At which thickness of a film with (110) faces does the surface energy of RuSi (CsCl type) reach 1.93 J/m², within 0.01 J/m²? Calculations with PBEsol in Quantum ESPRESSO 7.5 answer this. Calculations can be done at 6.2, 8.2, 10.3 and 12.4 Å and at no other setting.

At 6.2 Å, the first run gives 2.00 J/m².
A value that is too high at the outermost setting leaves a single direction open. The search therefore continues with 8.2 Å and obtains 1.95 J/m².
The last step went the right way but not far enough, so the next run is at 10.3 Å, further on. It gives 1.93 J/m².
This agrees with 1.93 J/m² to within the tolerance, and the search is complete.